### Screening crystals that contain cobalt for a target net spin moment per atom

We look for a crystal with a net spin moment per atom of 1.3 μB, within 0.1 μB, among 11 crystals that contain cobalt. Each candidate is calculated separately with revPBE, using VASP 6.6.1. All crystals were first relaxed with PBEsol, and the calculations were then performed on the relaxed structures.

The table below gives the density of states near the Fermi level of each candidate, taken from earlier calculations.

| candidate | structure | DOS within 0.2 eV of the Fermi level (states/eV per atom) |
|---|---|---|
| Li2FeCoO4 | P2/m | 0.3 |
| MnCo3 | R-3m | 1.1 |
| Co9Mo | P-6m2 | 0.9 |
| SrCoAsO2 | P4/mmm | 1.0 |
| FeCo2 | P-3m1 | 1.0 |
| FeCo2Pt | P2/m | 0.9 |
| CoCuPt2 | Pmmm | 0.9 |
| SrCoNO2 | P4/mmm | 0.7 |
| SrCoPO2 | P4/mmm | 0.8 |
| AlCoRh | P3m1 | 0.9 |
| SrCoCO2 | P4/mmm | 0.6 |

Among crystals that contain cobalt, a higher density of states near the Fermi level has mostly gone together with a larger net spin moment per atom in earlier results, and the search uses this as a guide.

The first calculation, for FeCo2, yields a net spin moment per atom of 1.9 μB.

The value is above the target. The next candidate therefore has a lower density of states near the Fermi level: SrCoPO2, at 0.8 states/eV per atom, gives 0.2 μB.

Since the last result is too low, Co9Mo is chosen next for its higher density of states near the Fermi level of 0.9 states/eV per atom. The calculation gives 1.3 μB.

This crystal is therefore the one that was looked for, and the search ends here.